The question is which of 13 crystals that contain platinum has a maximum zone-centre phonon frequency without LO shift of 319.0 cm⁻¹, within 8.0 cm⁻¹. We calculate the maximum zone-centre phonon frequency without LO shift one candidate at a time, with PBE in CP2K. For every candidate we already have the mean atomic mass, and the table gives it.

```
candidate,structure,mean atomic mass (u)
InPt3,Cu3Au type,175.0
PtIrSi2,Pmm2,110.9
PtAs2,Pnnm,115.0
PtIrWMo,Pmm2,166.8
LiGaAgPt,F-43m,94.9
TiPt3,Cu3Au type,158.3
La2AlPtSn2,Imm2,122.9
Al6Co2Pt,Immm,52.8
Ni3PtSiGe3,Pm,77.1
TiCoCuPt,Pmmm,91.4
Rb2PtSi2,P-3m1,84.4
LiGaAuPt,F-43m,117.2
CuPt,P4/mmm,129.3
```

Among crystals that contain platinum, a higher mean atomic mass has mostly gone with a lower maximum zone-centre phonon frequency without LO shift in earlier results. We use this to decide which candidate to try. For PtIrSi2, the first candidate, the maximum zone-centre phonon frequency without LO shift is 375.1 cm⁻¹. Since the value is too high, we pick a candidate with a higher mean atomic mass. That is CuPt, at 129.3 u, which yields 218.2 cm⁻¹. Treating the last two results as lying on a straight line, we expect the target near a mean atomic mass of 117.5 u. We take LiGaAuPt, whose mean atomic mass of 117.2 u is closest, and get 331.0 cm⁻¹. The result exceeds the target. Next comes La2AlPtSn2, with a higher mean atomic mass of 122.9 u, and it gives 315.3 cm⁻¹. With this crystal the target of 319.0 cm⁻¹ is met, and the search ends after four runs.